The question here is which of 11 crystals of four elements has a formation energy of -3.163 eV/atom to within 0.100 eV/atom. We calculate the formation energy candidate by candidate with LDA, using VASP 6.6.1.

Each candidate's volume per atom is already available from earlier calculations, and we list these values here.

```
candidate          volume per atom (Å³)
KGaCuAs2 (P-4m2)                   24.0
TaNbB2O8 (I-4m2)                    8.7
GaInSbP (P3m1)                     26.2
CoPtRu2Si8 (P2/m)                  14.3
Pb3TeSeS (P3m1)                    28.3
ZrHfW2O10 (P1)                     11.9
LaDyZnCd (F-43m)                   24.7
SiSnPbO6 (P2)                      19.2
EuTi2PbO6 (I-42m)                  11.5
Zr2TeSO2 (P2_1)                    16.4
MgZn2CdO4 (Pmm2)                   12.4
```

We are guided by earlier results for crystals of four elements, in which a larger volume per atom mostly came with a higher formation energy.

For ZrHfW2O10, the first candidate, we obtain -3.009 eV/atom. This is too high, so we turn to a crystal with a smaller volume per atom: EuTi2PbO6, whose volume per atom is 11.5 Å³. It gives -3.156 eV/atom. This is close enough to -3.163 eV/atom to satisfy the tolerance, and we take this crystal as the result.